Using PET-MAD-S 1.6 in UPET 0.3.1, we searched for the share of Se replaced by Te that brings the lattice parameter a of PdBiSe (P2_13) to 6.73 Å, with a tolerance of 0.01 Å. The set of settings we were able to run comprises 0, 25, 50, 75 and 100 % and nothing else.

Our starting point was 75 %, where the calculation gave 6.68 Å. The result lay too low. To learn which way to move, we ran a second calculation at 50 %, giving 6.63 Å. The direction turned out to be wrong, so the following run went the other way, to 100 %, where we found 6.73 Å. This lies within the tolerance, so the search ended here after three runs.